At which share of Pt replaced by Ag does the shear modulus of Pt (fcc) hit 39.4 GPa, within 2.0 GPa? We find out by running PBEsol calculations in VASP 6.6.1. For this study, runs are limited to 0, 50, 75 and 100 %, with nothing in between.

First up is 100 %, giving 35.1 GPa. Run one was already at the end of the range, and the value was too low. That leaves one direction to go, so the next run used 75 %. Result: 40.6 GPa. The search ends here, since this is within the tolerance. Total: two runs. An interpolation between the runs gives about 80.5 % as the setting for exactly 39.4 GPa.